At which biaxial strain in the (001) plane does the strain normal to the plane of Pb2SeS (P4/nmm) reach -0.25 %, within 0.02 %? Calculations with PBEsol in VASP 6.6.1 answer this. Calculations are available only at -1.5, -0.75, +0.75 and +1.5 %.

Starting at +0.75 % gives -0.12 %. With the value too high and given that a crystal that is stretched in a plane usually gets thinner across it, the next run uses +1.5 %. It gives -0.25 %. The result is within the tolerance, so the search stops here, after two runs.